This experiment determines, with PBEsol in VASP, the biaxial strain in the (0001) plane at which LuGa2InO6 (P-3m1) has a maximum zone-centre phonon frequency without LO shift within 0.40 cm⁻¹ of 672.11 cm⁻¹. The protocol allows calculations at -3, -2, -1 and 0 % and at no intermediate or further settings.

An initial run at 0 % returns 681.06 cm⁻¹. The first run used an end setting of the range and its result was too high, so only settings on one side remain. The next is −1 %, which gives 677.16 cm⁻¹. A straight line through the last two runs reaches the target at about −2.3 %. The nearest available setting is −2 %, which gives 674.23 cm⁻¹. Drawing a straight line through the two latest results puts the target near −2.7 %, so the next run is at −3 %. It gives 672.10 cm⁻¹. This meets the target of 672.11 cm⁻¹ within the tolerance, and the search stops here.